Task: tune the share of In replaced by Pb until In2Ru (P4/mmm) has a density of 12.1 g/cm³, within 0.2 g/cm³. All runs are HSE06 in the unnamed plane-wave code. The available settings are limited to 0, 25, 50, 75 and 100 %, and the answer must be sought among these.

First run at 25 %: 9.8 g/cm³.

That is too low, and one run doesn't show which way to go, so we tried 50 % next. It gives 10.5 g/cm³.

The last step went the right way but not far enough, so we went on to 75 %. It gives 11.3 g/cm³.

The linear estimate says about 100 %. We ran the nearest available setting, 100 %, and got 12.1 g/cm³.

That is within the tolerance, so the search stops here after four runs.